At which thickness of a film with (100) faces does ZrO2 (P4_2/nmc) reach an ionisation energy of 5.7 eV, within 0.1 eV? I worked this out with PBE calculations in VASP 6.6.1. Only 5.4, 9.1, 12.7 and 16.3 Å are available as settings for these runs.

Starting at 5.4 Å, the calculation gave 5.0 eV. After the first result came back too low at an end of the range, the search could only go one way. 12.7 Å was next in line and returned 5.5 eV. Right direction, not far enough. Going on to 16.3 Å gave 5.7 eV. Since that falls inside the tolerance, no further runs were needed. In total it took three runs.